Question: at which thickness of a film with (001) faces does the electron affinity of BaO2 (I4/mmm) reach 1.73 eV, within 0.01 eV? Calculations with LAK in VASP are used to answer it. The crystal structures had been relaxed with r2SCAN before these calculations. Only the following settings can be checked: 6.8, 10.1, 13.5 and 16.9 Å.

At 16.9 Å, the starting point, the result is 1.80 eV.
The first run used the setting at one end of the range, and its value came out too high. Only settings on one side remain, so 10.1 Å is next. It gives 1.72 eV.
Since this is within tolerance, the search ends after two runs.